A minimum direct gap of 2.428 eV, with a tolerance of 0.200 eV, is to be found among 12 crystals of four elements. Each candidate is calculated separately with PBEsol in the unnamed code. The following table lists the previously calculated formation energy of each candidate.

| candidate | structure | formation energy (eV/atom) |
|---|---|---|
| ZnPb3Te2Se2 | R3m | -0.37 |
| NaMgAlS3 | C2/c | -1.08 |
| AlInCd2O5 | P6_3/mmc | -1.71 |
| KLiTa2O6 | R3 | -2.70 |
| Ti4PdPt3Ge4 | P-43m | -0.84 |
| Ba2ScAl3O8 | P3 | -3.10 |
| Li2HgSiSe4 | I-42m | -0.71 |
| NaLaZr2O6 | Imm2 | -3.24 |
| MgSc2HfO6 | R3 | -3.40 |
| Mg2SiGeSe6 | R3 | -0.58 |
| MgH2SO5 | C2/c | -1.77 |
| Ba2CaSn3O9 | P-3m1 | -2.25 |

Previous results on crystals of four elements were used as a guide. For these, a higher formation energy has mostly been accompanied by a smaller minimum direct gap. For Ba2CaSn3O9, taken as the first candidate, 1.341 eV is obtained. Too low a value is obtained, so the search moves to a lower formation energy. Ba2ScAl3O8, at -3.10 eV/atom, gives 3.899 eV. A straight line through the last two results puts the target at a formation energy of about -2.61 eV/atom. Of the remaining candidates, KLiTa2O6 comes nearest (-2.70 eV/atom), and it gives 2.922 eV. The search is concluded without a match. Based on the results so far and the selection rule used, the sought crystal should have a formation energy between -2.70 eV/atom and -2.25 eV/atom, but none of the untried candidates falls in that range. The closest result, 2.922 eV, was obtained for KLiTa2O6.